# Mean nearest-neighbour distance of GaFe2N3 (Imm2) as a function of biaxial strain in the (100) plane

The task for GaFe2N3 (Imm2) is to find the biaxial strain in the (100) plane that brings its mean nearest-neighbour distance to 1.8653 Å, within 0.0006 Å, using PBE calculations in VASP 6.6.1. Only -1.2, 0, +1.2 and +2.4 % are available as settings for the runs.

Starting point 0 % yields 1.8612 Å. With the value too low and the fact that stretching a crystal usually moves its atoms apart, +2.4 % is the next setting to run. It yields 1.8672 Å.

From the last two runs, a linear estimate gives roughly +1.6 %. The closest setting that can be run is +1.2 %, and it yields 1.8640 Å. Outcome: nothing within tolerance. Results for the neighbouring settings +1.2 % and +2.4 % lie on either side of 1.8653 Å. +1.2 % comes closest with 1.8640 Å, and a straight line between the two reaches the target at about +1.7 %.

The table below collects every run so far, in order of execution.

\begin{tabular}{lr}
\hline
strain (\%) & mean nearest-neighbour distance (Å) \\
\hline
0 & 1.8612 \\
2.4 & 1.8672 \\
1.2 & 1.8640 \\
\hline
\end{tabular}